Selecting from crystals of two elements by elastic constant C33

Which of 13 crystals of two elements has an elastic constant C33 of 63.25 GPa, within 8.00 GPa? We calculate the elastic constant C33 one candidate at a time with PBE in GPAW 26.7.0.

The volume per atom of each candidate is known from earlier calculations, as listed below.

```
candidate  structure  volume per atom (Å³)
Na2Te       P6_3/mmc                28.329
SiSe2          I-42d                27.503
CdAg         WC type                19.449
Li3Sb       P6_3/mmc                19.835
InF3            R-3c                15.500
ZnS           P6_3mc                20.165
NaBi          P4/mmm                29.055
TiB2          P6/mmm                 8.567
SiS2           I-42d                23.143
NbCu          P4/mmm                15.067
InBi        wurtzite                39.802
MgPb3          P-6m2                29.511
Na3Sb       P6_3/mmc                29.712
```

The choice is guided by earlier results for crystals of two elements: those with a larger volume per atom mostly have a lower elastic constant C33.

For MgPb3, the first candidate, the elastic constant C33 is 49.19 GPa. Too low. A smaller volume per atom is needed, so Na2Te (volume per atom 28.329 Å³) is calculated, giving 23.44 GPa. Contrary to the rule of thumb, Na2Te moved the result away from the target. The volume per atom alone does not decide, and the search goes on. Since the value lies below the target, we turn to SiSe2, whose volume per atom is smaller at 27.503 Å³. It gives 35.83 GPa. To raise the result, the next candidate has a smaller volume per atom: SiS2 at 23.143 Å³, yielding 46.23 GPa. Joining the last two results by a straight line gives a volume per atom of about 16.008 Å³ for the target. InF3, with 15.500 Å³, is nearest and gives 64.77 GPa. This is the crystal sought, found after five runs.